Here's the question. At what biaxial strain in the (001) plane does the volume per atom of AlCuAgPt (Pmmm) reach 14.373 Å³, within 0.020 Å³? We answer it with PBEsol calculations in Quantum ESPRESSO 7.5. We can't pick any setting we like. We can run at -1, 0, +1 and +2 %, and only there.

First run: 0 %. Result: 14.154 Å³. So far the value is too low. We know that stretching a crystal usually gives it more volume. So the next setting is +2 %. It gives 14.386 Å³. Close enough to 14.373 Å³. We can stop.